To find the strain along [100] under uniaxial stress that brings the volume per atom of Mn2PdPt (Pmmm) to 14.039 Å³ (tolerance 0.020 Å³), we ran a series of PBEsol calculations in VASP. Within this study, runs can be made at 0, +1.2, +2.4 and +3.6 % and at no other setting.

Starting from +1.2 %, we obtain 13.995 Å³. At this stage the result was too low. It is known that stretching a crystal usually gives it more volume, so +3.6 % was chosen next, giving 14.143 Å³.

At +2.4 %, the setting closest to the linear estimate of +1.9 %, the result is 14.070 Å³. No setting reached the target of 14.039 Å³. The neighbouring settings +1.2 % and +2.4 % bracket it, but neither result lies within the tolerance. The closest is +2.4 %, with 14.070 Å³, and linear interpolation between the two results places the target at about +1.9 %.